r2SCAN calculations in VASP locate the share of Sc replaced by Al that gives ScInN2 (P2/m) a lattice parameter b of 3.081 Å, within 0.009 Å. The setup permits calculations at 0, 33.3, 66.7 and 100 % and at no other settings.

A first calculation at 0 % returns 3.257 Å.

The search opens at the extreme end of the range, and the result there is too high. That leaves settings on one side only. We run 66.7 % next and obtain 3.156 Å.

The step helps but does not reach the target. The next run, at 100 %, gives 3.080 Å.

The result lies within the tolerance, which ends the search after three runs.